Candidates: 11 films that contain sulfur. Target: an electron affinity of 3.0 eV, within 0.1 eV. Method PBE+D3(BJ), code GPAW, one candidate per run. Geometries were taken from a prior relaxation with PBEsol. From earlier calculations, the band gap values are as follows.

| candidate | crystal structure | film | band gap (eV) |
|---|---|---|---|
| BeCdSeS(11-20) | R3m | 5.8 Å | 2.3 |
| ZnS(110) | zinc blende | 3.8 Å | 3.1 |
| K2Na4S3(111) | – | 11 Å, K at the surface | 1.4 |
| Zn2CdSe2S(11-20) | P3m1 | 10.1 Å | 1.7 |
| C5S2O8(0001) | – | 8 Å, S at the surface | 2.5 |
| CdZnS2(11-20) | P3m1 | 7.9 Å | 2.2 |
| Na2CdSnS4(001) | I-42m | 13.1 Å | 0.7 |
| ZnCdSeS(11-20) | R3m | 12.0 Å | 1.5 |
| In2CuAgS4(100) | I-4 | 5.6 Å | 0.9 |
| MgZn2CdS4(11-20) | P3m1 | 5.9 Å | 2.6 |
| Cd2SeS(11-20) | P3m1 | 8.4 Å | 1.8 |

Among films that contain sulfur, a larger band gap mostly goes with a smaller electron affinity, according to earlier results. The search uses this.

1. First calculated: Cd2SeS(11-20), at 4.2 eV.
2. This is too high, so the next candidate has a larger band gap: MgZn2CdS4(11-20), with 2.6 eV. It gives 3.5 eV.
3. Too high. The next choice is ZnS(110), whose band gap is larger at 3.1 eV. It yields 3.0 eV.

It matches the target of 3.0 eV. Search complete after three runs.